For InAgSe2 (I-42d), the aim is to find the thickness of a film with (110) faces at which the electron affinity comes to 4.02 eV, within 0.03 eV, using PBEsol calculations in GPAW. Only the settings 4.3, 6.4, 8.6 and 10.7 Å were available for the runs.

At 10.7 Å, the first run yields 4.68 eV. A value that is too high at an end of the range leaves just one direction to go. So the search moves to 8.6 Å. This run gives 4.55 eV. Moving on in the same direction, the next run is at 4.3 Å and gives 4.02 eV. The tolerance is satisfied at this point, which concludes the search.